## Finding the strain along [100] under uniaxial stress that gives ThZrTiO6 (Cm) the volume per atom we want

For ThZrTiO6 (Cm), we look for the strain along [100] under uniaxial stress that brings the volume per atom to 13.845 Å³, within 0.007 Å³. Each run uses r2SCAN in the unnamed code. Here the calculations cover -1.6, -0.8, 0, +0.8 and +1.6 % and no other settings.

Our first try is at 0 %, and it comes out at 13.823 Å³. Right now we are too low. Here the physics helps: stretching a crystal usually gives it more volume. That points us to +0.8 %, which gives 13.857 Å³. Between 0 % and +0.8 % there is no other setting, and the target of 13.845 Å³ lies between their results. Neither is within the tolerance, so we report the closer one, +0.8 %, with 13.857 Å³. Linear interpolation puts the target at about +0.52 %.